Solution: choosing one of the crystals of space group P-6m2 that contain selenium by its band gap

Question: which of these 9 crystals of space group P-6m2 that contain selenium reaches a band gap of 1.54 eV, within 0.05 eV? I answer it by calculating candidates one by one with HSEsol in VASP 6.6.1. Before these calculations, I relaxed the crystal structures with PBE+D3(BJ).

For every candidate the mean atomic mass is known beforehand:

| candidate | mean atomic mass (u) |
|---|---|
| GaInSe2 | 85.62 |
| GaSe | 74.35 |
| WSeS | 98.29 |
| WMoTe2Se2 | 115.49 |
| MoSnTe2Se2 | 104.63 |
| WMoSe4 | 99.28 |
| MoSnSe4 | 88.42 |
| InSe | 96.90 |
| WMoSe2S2 | 83.64 |

In earlier results for crystals of space group P-6m2 that contain selenium, the band gap is mostly smaller when the mean atomic mass is higher. This tells me which candidate to try.

First I calculate WSeS: 1.32 eV.

Since that falls short, I pick MoSnSe4, with the lower mean atomic mass of 88.42 u. Its result is 0.00 eV.

With MoSnSe4 I went further from the target, contrary to the rule of thumb. The mean atomic mass alone does not decide the matter, and I go on. To bring the value up I need a lower mean atomic mass, so I calculate GaSe (74.35 u) and find 1.56 eV.

This crystal meets the requirement, and the search ends.